# Finding the right share of Sn replaced by Zr for a chosen formation energy in Si2GeSn3N8 (Pm)

For Si2GeSn3N8 (Pm), the aim is a formation energy of −0.982 eV/atom, within 0.040 eV/atom. The question is what share of Sn replaced by Zr gets there, and PET-OMat-S calculations in UPET 0.3.1 answer it. The search is confined to 0, 33.3, 66.7 and 100 %, as these are the only settings at which runs can be made.

Starting at 33.3 %, the calculation gives −0.438 eV/atom. With the value too high and no direction yet known, the next calculation goes to 100 %. It returns −1.003 eV/atom. That meets the target within the tolerance, so no further runs are needed.